Which of the 9 crystals that contain niobium has a minimum direct gap of 3.21 eV, within 0.05 eV? We calculate the minimum direct gap of one candidate after another with LDA (VWN) in FLEUR. Before these calculations, the structures were relaxed with PBEsol, which is not the method used for the values themselves.

The mean atomic mass is already known for every candidate and is listed below:

```
candidate,mean atomic mass (u)
YNbO4 (P-4m2),40.97
NbCu3S4 (P-43m),51.47
LiNbO2 (P6_3/mmc),32.96
LuNbO4 (P-4m2),55.31
NaNbO3 (R3m),32.78
NaNbO3 (Amm2),32.78
TaNbN2 (Imm2),75.47
KNbO3 (R3m),36.00
Li2NbBiO6 (R-3),41.18
```

Since earlier results for crystals that contain niobium show that a higher mean atomic mass mostly comes with a smaller minimum direct gap, we choose the next candidate with this in mind.

The first candidate is Li2NbBiO6, whose minimum direct gap comes out at 1.74 eV. Since the result is below the target, we turn to a crystal with a lower mean atomic mass, namely NaNbO3 (R3m) (32.78 u). It gives 3.21 eV. This is the crystal we were looking for, so the search ends here after two runs.